# Selection from crystals of four elements by minimum direct gap

The aim is to identify, among 9 crystals of four elements, one with a minimum direct gap of 2.014 eV (within 0.100 eV), calculating candidates one after another with PBEsol in GPAW. Before these calculations, the structures had been relaxed with PBE. For each candidate, the known mean atomic mass is given in the following table.

```
candidate           mean atomic mass (u)
BaSrZr2O6 (Pmm2)                      50
GePb2SeS2 (P3m1)                     105
Sc2AlInO6 (R3)                        33
Ba2TaAlO6 (P4/mmm)                    58
LuYSi2O7 (C2)                         39
TaNbAg2O6 (R-3)                       59
Zn8Te3Se2S3 (Pm)                      72
SrCu2SnSe4 (Ama2)                     81
Zr2TiPb3O9 (Cm)                       66
```

For crystals of four elements, earlier results indicate that the minimum direct gap is mostly smaller where the mean atomic mass is higher. This relation was used to choose candidates.

1. Calculation starts with Zr2TiPb3O9, which gives 2.809 eV.
2. Too high. A crystal with a higher mean atomic mass is chosen, SrCu2SnSe4 (81 u), and gives 0.302 eV.
3. A linear estimate from the last two results places the target near a mean atomic mass of 71 u, so Zn8Te3Se2S3, at 72 u the closest among those left, is calculated next. It yields 0.737 eV.

No crystal meeting the criterion was found. Taken together, the computed results and the search rule place the required mean atomic mass between 66 u and 72 u, and none of the candidates not yet computed lies in this window. The nearest value obtained was 2.809 eV, for Zr2TiPb3O9.